The ionisation energy of films with (010) faces: a search for a set value

The task is to find a crystal with an ionisation energy of 5.0 eV, within 0.1 eV. There are 17 films with (010) faces to choose from. We calculate them one by one with PBEsol in GPAW 26.7.0.

Below is the band gap of each candidate, as found in earlier calculations.

```
candidate,crystal structure,film,band gap (eV)
Zn2SO(010),Cm,5.2 Å,2.175
In3SbP2(010),Imm2,19.4 Å,0.344
MgZn3O4(010),Cm,6.5 Å,1.800
In3Sb2P(010),Imm2,6.7 Å,0.261
CsSO2F(010),Pnma,12.6 Å,4.227
PbCO3(010),–,"8 Å, O at the surface",3.540
TaAlO4(010),Pbcn,5.6 Å,4.414
ZrO2(010),P2_1/c,10.4 Å,2.086
Al2GaInSb4(010),Cm,4.4 Å,1.190
CdPbO2(010),P2_1/m,6.0 Å,1.944
ZrTiO4(010),P2/c,11.0 Å,2.764
AgBi2S3Cl(010),P2_1/m,7.9 Å,0.949
Al2GaSb3(010),Imm2,19.6 Å,0.606
Si3Ge2Sn(010),Imm2,"6.0 Å, H-capped",1.011
Sr2Ca2H7Cl(010),–,"14 Å, Cl at the surface",2.964
YTaO4(010),P2/c,16.3 Å,4.067
CaSc2ZrO6(010),P2_1/c,5.1 Å,3.429
```

Among films with (010) faces, a larger band gap mostly goes with a higher ionisation energy. Earlier results show this. It guides our choice.

We start with Si3Ge2Sn(010). The result is 4.5 eV. The value is below the target. Next comes MgZn3O4(010), whose band gap is larger at 1.800 eV. The result is 5.9 eV. The straight line through the last two results reaches the target at a band gap of about 1.293 eV, and Al2GaInSb4(010) (1.190 eV) is closest among those left. It gives 5.0 eV. It is within the tolerance, so the search ends with this crystal.